The task is to identify which of 11 crystals of space group R3m has an elastic constant C33 of 168.24 GPa within 10.00 GPa. Candidates are calculated one after another with PET-OMat-S, using UPET 0.3.1.

The following table lists the mean nearest-neighbour distance of the candidates as determined in earlier calculations.

```
candidate    mean nearest-neighbour distance (Å)
Li2VCo3O8                                 1.8316
ZnHg3Se3S                                 2.5211
Zn3Cd2SeS4                                2.4237
GaIn2As2P5                                2.4337
Nb2W2Mo3                                  2.7167
Cd5Hg3Se4S4                               2.6205
CdTe                                      2.8690
TaGeC2                                    2.0418
Nb4CrCN4                                  2.1662
Al5Bi2Sb3                                 2.7196
Mo3N2                                     2.1553
```

Candidates were chosen with reference to earlier results for crystals of space group R3m, which show that a larger mean nearest-neighbour distance mostly goes with a lower elastic constant C33.

The first candidate is GaIn2As2P5, for which an elastic constant C33 of 87.76 GPa is obtained. A crystal with a smaller mean nearest-neighbour distance is required because the result lies below the target. Mo3N2, with a mean nearest-neighbour distance of 2.1553 Å, is calculated next and gives 394.84 GPa. A linear estimate from the two most recent results points to a mean nearest-neighbour distance of about 2.3607 Å. The nearest remaining candidate is Zn3Cd2SeS4, with 2.4237 Å, for which 114.89 GPa is obtained. Since the value is too low, the search moves to a smaller mean nearest-neighbour distance. For Nb4CrCN4, with 2.1662 Å, 371.27 GPa is obtained. The search was concluded without a match. The mean nearest-neighbour distance required to reach 168.24 GPa was estimated from the preceding results and the guiding rule to lie between 2.1662 Å and 2.4237 Å, but none of the untried candidates has a value in that range. The nearest value, 114.89 GPa, was found for Zn3Cd2SeS4.